Of 15 crystals that contain manganese, one was sought with a formation energy of -2.305 eV/atom, within 0.080 eV/atom. The formation energy was calculated candidate by candidate, using PBE in VASP 6.6.1.

The mean nearest-neighbour distance of each candidate was already known from earlier calculations:

<table>
<tr><th>candidate</th><th>mean nearest-neighbour distance (Å)</th></tr>
<tr><td>Mn3Co3S8 (R-3m)</td><td>2.2022</td></tr>
<tr><td>BaSrMn2O6 (P-6m2)</td><td>2.0980</td></tr>
<tr><td>MnZnTeO (P3m1)</td><td>2.1926</td></tr>
<tr><td>Mn2Ni4HgGe (R-3m)</td><td>2.4710</td></tr>
<tr><td>MnRh2O4 (spinel)</td><td>2.0586</td></tr>
<tr><td>Li2MnFeO4 (P2)</td><td>2.0015</td></tr>
<tr><td>MnPbS2 (C2/m)</td><td>2.7082</td></tr>
<tr><td>Mn3CoB2 (Fmm2)</td><td>2.1295</td></tr>
<tr><td>VMnN2 (R-3m)</td><td>2.0562</td></tr>
<tr><td>MnRh2Ge (Heusler)</td><td>2.6313</td></tr>
<tr><td>La2MnAl8 (P4/mmm)</td><td>2.8575</td></tr>
<tr><td>HfMn2SnO6 (R3)</td><td>2.0713</td></tr>
<tr><td>La2VMnO6 (P4/mmm)</td><td>2.1021</td></tr>
<tr><td>Mn2ZnPt (P4/mmm)</td><td>2.6637</td></tr>
<tr><td>Ta2MnFeO8 (Cm)</td><td>1.9104</td></tr>
</table>

Among crystals that contain manganese, a larger mean nearest-neighbour distance had mostly gone with a higher formation energy in earlier results. The search was steered by this.

First candidate: MnRh2Ge. Its formation energy came out as -0.429 eV/atom. Above target, so the search went to Li2MnFeO4, whose mean nearest-neighbour distance of 2.0015 Å is smaller. Result: -1.714 eV/atom. The last result was above the target. Next was Ta2MnFeO8, chosen for its smaller mean nearest-neighbour distance of 1.9104 Å, and it gave -2.257 eV/atom. Its result lay within the tolerance, so this was the crystal looked for. The search ended after three runs.